### Searching crystals that contain antimony for a chosen maximum zone-centre phonon frequency without LO shift

To find which of 10 crystals that contain antimony reached a maximum zone-centre phonon frequency without LO shift of 606 cm⁻¹, within 30 cm⁻¹, candidates were calculated singly with SevenNet-l3i5 in SevenNet.

Below are the candidates together with their mean nearest-neighbour distance, as found in earlier calculations.

| candidate | structure | mean nearest-neighbour distance (Å) |
|---|---|---|
| Ga4Sb3As | Amm2 | 2.580 |
| Ag2Sb8O21 | C2/m | 2.042 |
| ScAlSb2 | P4/mmm | 2.930 |
| B3SbO6 | C2 | 1.442 |
| Ga4SbN3 | Amm2 | 2.036 |
| Sr4Sb2O | I4/mmm | 2.864 |
| Ga2In3Sb3As2 | R3m | 2.704 |
| Al2SbAs | P3m1 | 2.554 |
| GaHgSbTe | R3m | 2.721 |
| AuSn8Sb | C222 | 2.935 |

Previous calculations on crystals that contain antimony had shown a tendency for the maximum zone-centre phonon frequency without LO shift to be lower when the mean nearest-neighbour distance was larger. That tendency guided which candidate came next.

The first candidate was GaHgSbTe, with a maximum zone-centre phonon frequency without LO shift of 161 cm⁻¹. That was too low, so the next candidate had a smaller mean nearest-neighbour distance: Ag2Sb8O21, with 2.042 Å. It gave 883 cm⁻¹. Since the value was above the target, Al2SbAs was tried next, with a larger mean nearest-neighbour distance of 2.554 Å. The result was 315 cm⁻¹. That was where the search stopped. Both the earlier results and the guiding rule pointed to a mean nearest-neighbour distance between 2.042 Å and 2.554 Å, but none of the remaining candidates sat in that window. Ag2Sb8O21 had come closest, at 883 cm⁻¹.